### Searching among films with (110) faces that contain selenium for a wanted ionisation energy

Which of 12 films with (110) faces that contain selenium has an ionisation energy of 6.37 eV, within 0.07 eV? We calculate the ionisation energy one candidate at a time with r2SCAN in VASP. Earlier calculations give the following values of mean nearest-neighbour distance for the candidates:

| candidate | crystal structure | film | mean nearest-neighbour distance (Å) |
|---|---|---|---|
| LiGaSe2(110) | I-42d | 10.4 Å | 2.40 |
| PbSe(110) | rock salt | 8.8 Å | 2.86 |
| Pb2SeS(110) | P4/mmm | 6.0 Å | 2.72 |
| Hg3TeSe2(110) | – | 7 Å, Se at the surface | 2.71 |
| GaAgSe2(110) | I-42d | 6.3 Å | 2.41 |
| GeSnSe2(110) | Cmc2_1 | 8.3 Å | 2.60 |
| Sn4PbSe5(110) | I4/mmm | 6.0 Å | 2.73 |
| MgSe(110) | zinc blende | 10.5 Å | 2.52 |
| CdSe(110) | zinc blende | 11.0 Å | 2.62 |
| SrMgSe2(110) | P4/mmm | 11.8 Å | 2.80 |
| HgSe(110) | zinc blende | 13.0 Å | 2.61 |
| MgZnSe2(110) | I-42d | 4.1 Å | 2.40 |

We choose candidates with one rule in mind: in earlier results for films with (110) faces that contain selenium, those with a larger mean nearest-neighbour distance mostly had a lower ionisation energy.

First up is PbSe(110), which gives 4.78 eV. Because the result is too low, MgSe(110) is calculated next. Its mean nearest-neighbour distance of 2.52 Å is smaller, and it yields 6.39 eV. The result is close enough to 6.37 eV, so we have found the crystal we were after.